At which strain along [11-20] under uniaxial stress does the Fermi velocity of MgB2 (P6/mmm) reach 8.875 ×10⁵ m/s, within 0.005 ×10⁵ m/s? You answer this with r2SCAN calculations in the unnamed code. You can run the calculation only at -1.5, -1, -0.5 and 0 %.

Run one uses −1 % and returns 8.823 ×10⁵ m/s. The result falls short of the target. A second run at 0 % shows the direction and gives 8.775 ×10⁵ m/s. Since the result moved away from the target, you go the other way to −1.5 %. The result is 8.873 ×10⁵ m/s. The value is within the tolerance, and the search ends after three runs.